We want a strain normal to the plane of -0.567 % for Ba2ZrTiO6 (Fm-3m), within 0.100 %. The setting to change is the biaxial strain in the (001) plane. All runs are PBEsol calculations in the unnamed code. The available settings are -2, -1, +1 and +2 %. Runs at any other setting are not possible.

We start at -1 %. The result is 0.631 %. The last run gives a value that is too high. The next setting follows from the fact that a crystal that is stretched in a plane usually gets thinner across it. It is +2 %, and it gives -1.143 %. The linear estimate from the last two runs is about +1.0 %. The closest setting we can use is +1 %. There the result is -0.592 %. The result lies within the tolerance of the target value. We stop.